The aim is to find the biaxial strain in its plane that gives SnS (single layer) an ionisation energy of 4.10 eV, to within 0.01 eV. We run calculations with BLYP in Quantum ESPRESSO to find it. The crystal structures were relaxed with PBEsol before these calculations. The runs are limited to -0.75, 0, +0.75 and +1.5 %.

At 0 %, the first run gives 4.16 eV. The value is too high. With only one run, we do not know which direction helps. We try −0.75 % next and get 4.11 eV. This is within the tolerance of the target, so the search ends.